# Matching a target Debye temperature within crystals of space group P-6m2

Among 9 crystals of space group P-6m2, I look for one whose Debye temperature is 524.16 K within 10.00 K. Each candidate gets its own PET-OMAD-S calculation in UPET.

For each candidate, the volume per atom from earlier calculations is:

| candidate | volume per atom (Å³) |
|---|---|
| Li5Hg | 20.25 |
| SiGe | 21.21 |
| Ag6RhIr | 15.86 |
| ZnHgPd6 | 15.00 |
| Ta6AlSnC4 | 13.45 |
| HfNbN2 | 10.88 |
| Na3Li3Sb2 | 24.39 |
| Hf2Ta2CN3 | 11.22 |
| HfNbV2N4 | 9.62 |

The choice follows what earlier results show for crystals of space group P-6m2, namely that the Debye temperature tends to fall as the volume per atom rises.

1. My first run is for Li5Hg, and the result is 160.92 K.
2. Since this falls short, the next candidate should have a smaller volume per atom. I choose HfNbV2N4, at 9.62 Å³, and get 638.77 K.
3. A linear estimate from the last two results gives a volume per atom of roughly 12.17 Å³. The closest remaining candidate is Hf2Ta2CN3 (11.22 Å³), which yields 486.45 K.
4. From the last two results, a linear estimate puts the target at a volume per atom of about 10.82 Å³. Among the remaining crystals, HfNbN2 is closest with 10.88 Å³. It gives 520.08 K.

That matches the target of 524.16 K within the tolerance, and I stop after four runs.